I have 10 crystals of space group I-4 to choose from and want one with a band gap of 0.55 eV, within 0.07 eV. The band gap is calculated with PBE in GPAW 26.7.0, candidate by candidate. From earlier calculations I already know the mean nearest-neighbour distance of each candidate:

| candidate | mean nearest-neighbour distance (Å) |
|---|---|
| GaInCdSe4 | 2.52 |
| BaCoSnTe4 | 2.78 |
| TiSnSe4 | 2.44 |
| HgAl2Se4 | 2.47 |
| ZrSi4GeN8 | 1.78 |
| LuYV2O8 | 1.84 |
| In2HgSe4 | 2.65 |
| AlGaCu2Te4 | 2.62 |
| SiC5N8 | 1.38 |
| Al2CuAgS4 | 2.32 |

Within crystals of space group I-4, the earlier data show that a larger mean nearest-neighbour distance usually means a smaller band gap. This guides which crystal I look at next.

I start with Al2CuAgS4, whose band gap comes out as 1.54 eV. Since the value is too high, I choose a crystal with a larger mean nearest-neighbour distance, namely BaCoSnTe4 at 2.78 Å. Its result is 0.00 eV. The linear estimate from the last two results is a mean nearest-neighbour distance of about 2.62 Å. Among the remaining crystals, AlGaCu2Te4 with 2.62 Å is nearest, and its result is 0.53 eV. With this crystal I have found the one with 0.55 eV, after three runs in all.